The phonon-limited hole mobility at 300 K normal to the strained plane of AlBP2 (P-4m2) as a function of biaxial strain in the (110) plane: locating the target

We want the biaxial strain in the (110) plane at which the phonon-limited hole mobility at 300 K normal to the strained plane of AlBP2 (P-4m2) comes to 534 cm²/(V s), give or take 30 cm²/(V s), and we are finding it with PBEsol in Quantum ESPRESSO. Mobilities combine HSE06 bands (VASP) with GGA electron–phonon couplings (Quantum ESPRESSO). The available settings are -2.25, -1.5, -0.75 and 0 %, and nothing in between can be run.

The first run, at 0 %, gives 405 cm²/(V s). A value that is too low from the very end of the range narrows things down to one side. Our next run therefore used -1.5 %, and it returned 815 cm²/(V s). A straight line through the last two runs reaches the target at about -0.47 %. The nearest setting we can use is -0.75 %, which gives 541 cm²/(V s). This meets the target of 534 cm²/(V s) within the tolerance, and the search is finished.